Our task is to find, among 8 crystals of space group Amm2, a crystal whose band gap is 1.42 eV, within 0.03 eV. We use HSE06 in PySCF and calculate one candidate after another. Before these calculations, the crystal structures had been relaxed with a different method, r2SCAN. We already have the mean atomic mass for all candidates, as listed here:

\begin{tabular}{lr}
\hline
candidate & mean atomic mass (u) \\
\hline
SiGe7 & 67.1 \\
K4Ag2AsP & 59.8 \\
Ga4As3P & 66.8 \\
AlGa3Sb4 & 90.4 \\
ZrPN3 & 32.8 \\
Ga3AlAs4 & 67.0 \\
HfPN3 & 50.3 \\
Cd2Pb2TeSeS2 & 113.7 \\
\hline
\end{tabular}

For crystals of space group Amm2, a higher mean atomic mass mostly goes with a smaller band gap, as earlier results show. That helps us decide which candidate to try.

The first candidate is Cd2Pb2TeSeS2, which gives 1.13 eV.

We are below the target, which points to a lower mean atomic mass. The next candidate is AlGa3Sb4, with a mean atomic mass of 90.4 u, and it gives 0.78 eV.

This time the rule of thumb did not work: the result for AlGa3Sb4 moved away from the target. Other things besides the mean atomic mass matter, and the search goes on. To bring the value up, we go to a crystal with a lower mean atomic mass: Ga4As3P, at 66.8 u. This gives 1.42 eV.

We have found our crystal, so the search is finished.